# Search over biaxial strain in the (001) plane for a target in-plane stress of SiGe3 (P-4m2)

At which biaxial strain in the (001) plane does the in-plane stress of SiGe3 (P-4m2) come to 1.680 GPa, within 0.300 GPa? Runs with MACE-MPA-0 in MACE were made to find out. The set of settings was fixed in advance at -3, -1.5, +1.5 and +3 %, so runs could be made at these values only.

The first run, at +3 %, gave 3.217 GPa.
Because more stretching needs more tensile stress and the value so far was too high, the setting +1.5 % was tried next. It gave 1.733 GPa.
With this the target was reached within the tolerance. The search took two runs in total.